# Locating the shear strain between [11-20] and [1-100] at which Ru (hcp) reached the desired mean nearest-neighbour distance

The question was at which shear strain between [11-20] and [1-100] the mean nearest-neighbour distance of Ru (hcp) would reach 2.6159 Å, within 0.0009 Å. Calculations with LDA in SIESTA 5.4.2 were used to answer it. Calculations could be performed at 0, +2.25, +4.5 and +6.75 %, and at these settings alone.

At 0 %, the first calculation yielded 2.6201 Å. The first run used the extreme setting at one end of the available range, and its value was already too high. Only settings on one side of it could therefore bring the value down, and the next run used +4.5 %, which gave 2.6125 Å. A linear estimate from the last two runs placed the target near +2.5 %. The run was made at the nearest available setting, +2.25 %, and gave 2.6163 Å. Since the value was within the tolerance, the search concluded, having required three runs in all.